## Which of the crystals that contain sulfur has the wanted effective electron mass

One candidate at a time, r2SCAN runs in GPAW 26.7.0 look for a crystal among 9 crystals that contain sulfur with an effective electron mass of 0.37 mₑ, within 0.02 mₑ.

Earlier calculations give the minimum direct gap of each candidate:

| candidate | structure | minimum direct gap (eV) |
|---|---|---|
| CdPbTeS | R3m | 1.226 |
| ScCdSbS | R3m | 0.883 |
| K3SbS4 | I-43m | 2.735 |
| Cd3Se2S | Cmc2_1 | 1.238 |
| ZnPbSeS | P3m1 | 1.312 |
| HgPbS2 | R-3m | 1.150 |
| BeS | zinc blende | 6.204 |
| Cd5PbSe4S2 | Cm | 1.714 |
| SnS2 | I-42d | 2.353 |

Since a larger minimum direct gap has mostly meant a larger effective electron mass for crystals that contain sulfur in earlier results, the next candidate is picked by its minimum direct gap.

ScCdSbS comes first. Its effective electron mass is 0.24 mₑ. The result is too low. Next comes SnS2, whose minimum direct gap is larger (2.353 eV). It gives 0.37 mₑ. That matches the target of 0.37 mₑ, so this is the crystal sought, found after two runs.